Question: which share of Ni replaced by Rh gives AlNi2Cu (Pmm2) a density of states near the Fermi level of 0.79 states/eV per atom, to within 0.01 states/eV per atom? Runs with FLEUR MaX-R8.1 at the PBEsol level settle it. The calculations are limited to 0, 25, 50, 75 and 100 %.

The run at 75 % comes first and gives 0.81 states/eV per atom.

That is too high, and one run does not show which way to go, so a second run follows at 100 %. It gives 0.86 states/eV per atom.

Wrong direction, so we switch to 50 % on the other side and obtain 0.79 states/eV per atom.

The result is within tolerance, which ends the search after three runs.